Which biaxial strain in its plane brings the film height of Mo2TeS3 (single layer) to 3.98 Å, give or take 0.01 Å? The calculations below, done with SevenNet-0 in SevenNet, settle it. Runs were only possible at -3, -1.5, 0, +1.5 and +3 %, so the answer is limited to those points.

A first run at −3 % yields 4.18 Å. With the first run at the end of the range already too high, the search could only move one way. Running −1.5 % gave 4.11 Å. Linearly, the last two runs point to about +1.3 %. I used +1.5 %, the nearest setting, and got 3.98 Å. Close enough: the result is within tolerance, and three runs were needed in total.